Finding the thickness of a film with (001) faces that gives NaH (rock salt) the wanted minimum direct gap

The task is to find out at which thickness of a film with (001) faces the minimum direct gap of NaH (rock salt) equals 3.780 eV, within 0.030 eV, using calculations with PBEsol in GPAW 26.7.0. The available settings are 7.2, 12, 16.8 and 21.5 Å, and runs can only be done at these values.

We start at 7.2 Å and get 4.303 eV. Here is what we know so far: the first run used the end of the range, and its value is too high. The remaining settings all lie on one side of it. Trying 12 Å next, we get 4.030 eV. We moved in the right direction, but not far enough yet. The next run is at 16.8 Å, and it gives 3.850 eV. Since the last step helped but fell short, the next run goes further, to 21.5 Å. It gives 3.762 eV. Good, that lies within the tolerance of the target value. The search ends here.